Calculations with bond-order in LAMMPS are carried out at several settings of strain along [111] under uniaxial stress in order to determine where the volume per atom of ZnTe (zinc blende) reaches 27.39 Å³, within 0.01 Å³. Runs can be carried out at 0, +0.5, +1 and +1.5 % only.

The search begins at +1 %, where the result is 27.50 Å³. At this stage the result is too high. It is known that stretching a crystal usually gives it more volume. The search therefore moves to 0 %, where the calculated value is 27.39 Å³. This is sufficiently close to 27.39 Å³, and the search concludes at this point.